Looking for a target band gap among crystals that contain gallium

Take 12 crystals that contain gallium. We're looking for a band gap of 2.68 eV, to within 0.10 eV. We compute one candidate at a time, with revTPSS in VASP 6.6.1. Each candidate has a known mean nearest-neighbour distance from earlier calculations. They are listed below.

| candidate | structure | mean nearest-neighbour distance (Å) |
|---|---|---|
| AlGaF6 | R-3 | 1.83 |
| Ga2PN | P3m1 | 2.07 |
| Sc3GaN4 | P-43m | 2.05 |
| GaN | rock salt | 2.12 |
| Zr3Ga | Cu3Au type | 3.05 |
| AlGa2InO6 | R3 | 1.94 |
| AlGa4As5 | I-4 | 2.46 |
| GaNi | CsCl type | 2.48 |
| GaNi6Si | P4/mmm | 2.44 |
| GaInAs2 | P-4m2 | 2.52 |
| GaAlN2 | P-4m2 | 1.91 |
| GaIn3S6 | R3 | 2.51 |

We look at earlier results for crystals that contain gallium. Those with a larger mean nearest-neighbour distance mostly show a smaller band gap. So we choose with that in mind.

Start with GaInAs2. It comes out at 0.00 eV.

Below target. Next is Sc3GaN4, whose mean nearest-neighbour distance is smaller, at 2.05 Å. We get 1.93 eV.

A linear estimate from the last two results says: mean nearest-neighbour distance near 1.87 Å. The nearest candidate left is GaAlN2, with 1.91 Å. Result: 2.68 eV.

That matches 2.68 eV. This is the one. It took three runs.